# Which of the crystals that contain selenium has the wanted band gap

We look for a crystal with a band gap of 2.09 eV, allowing 0.03 eV. There are 17 candidates, all crystals that contain selenium. The calculations use PBE0 in the unnamed plane-wave code, one candidate at a time. All structures had been relaxed with PBE+D3(BJ) first. That is a different method from the one used here.

Each candidate's mean atomic mass is known in advance. It is given below.

| candidate | mean atomic mass (u) |
|---|---|
| WMoSe4 (P-3m1) | 99.28 |
| SnSeS (P2/m) | 76.58 |
| InSe (R3m) | 96.90 |
| Ga3InTeSeS2 (P3m1) | 74.33 |
| AlGa2In9Te3Se9 (P31m) | 95.56 |
| GaSe (P-6m2) | 74.35 |
| W2Te3Se (P3m1) | 138.24 |
| In4TeSeS2 (P3m1) | 91.25 |
| Mo4TeSe4S3 (Cm) | 76.96 |
| GaInSeS (R3m) | 73.89 |
| Ga3In5Te2Se2S4 (P3m1) | 82.79 |
| W2SeS3 (Cm) | 90.47 |
| In2SeS (R3m) | 85.17 |
| GaIn3TeSe3 (P3m1) | 97.34 |
| In2SeS (P-3m1) | 85.17 |
| In4SeS3 (R3m) | 79.30 |
| AlIn3TeSe3 (P3m1) | 91.99 |

For crystals that contain selenium, those with a higher mean atomic mass mostly have a smaller band gap. This guides the choice.

We begin with InSe and get 1.51 eV.

Below the target. The next candidate, Ga3InTeSeS2, has a lower mean atomic mass of 74.33 u. It gives 1.94 eV.

That is too low. So a crystal with a lower mean atomic mass is next: GaInSeS, with 73.89 u. It gives 2.10 eV.

This crystal matches the target. The search ends.